The target is a mean nearest-neighbour distance of 2.468 Å for AlNi3 (Cu3Au type), within 0.003 Å. I varied the pressure and calculated each setting with PET-OMat-S in UPET 0.3.1. The settings available to me are 0, 4, 8, 12 and 16 GPa, and nothing in between.

The first run, at 0 GPa, gives 2.514 Å. Right now the value is too high. Since pressure usually brings the atoms closer together, I moved to 4 GPa. The value there is 2.497 Å. The linear estimate from the last two runs is about 10.8 GPa. I used 12 GPa, the closest setting, and got 2.467 Å. That is close enough to the target of 2.468 Å, and I stopped there.